The task is to find which of 10 films with (100) faces that contain nitrogen has an ionisation energy of 5.51 eV, within 0.09 eV. For this, the ionisation energy of one candidate after another is calculated with PBEsol, using VASP 6.6.1. Earlier calculations have provided the band gap of all candidates. They are collected in the following table.

| candidate | crystal structure | film | band gap (eV) |
|---|---|---|---|
| Al2GaInN4(100) | I-4 | 6.8 Å | 0.170 |
| Ca2ZnN2(100) | I4/mmm | 3.6 Å | 0.451 |
| GaAlN2(100) | Pca2_1 | 8.2 Å | 2.119 |
| GaInN2(100) | Pmn2_1 | 6.7 Å | 0.936 |
| Si2Ge2PN3O2(100) | – | 10 Å, P at the surface | 1.915 |
| AlGaInN3(100) | P2_1 | 4.9 Å | 0.813 |
| YSc4N5(100) | I4/m | 14.4 Å | 0.153 |
| Cu2IN(100) | C2 | 4.7 Å | 0.356 |
| LiSiNO(100) | Pca2_1 | 5.2 Å | 3.488 |
| Ga2AsN(100) | Pmn2_1 | 3.6 Å | 1.973 |

In earlier results for films with (100) faces that contain nitrogen, crystals with a larger band gap mostly showed a higher ionisation energy. Candidates are therefore picked with this trend in mind.

The search is started with Al2GaInN4(100). Its ionisation energy comes out as 4.79 eV. A larger band gap should bring the value up, so AlGaInN3(100) is chosen, with 0.813 eV. Its result is 5.16 eV. The value is too low. The next candidate is therefore GaInN2(100), whose band gap of 0.936 eV is larger, and 5.56 eV is found for it. Since the result is close enough to the target, 5.51 eV, this crystal is taken as the answer.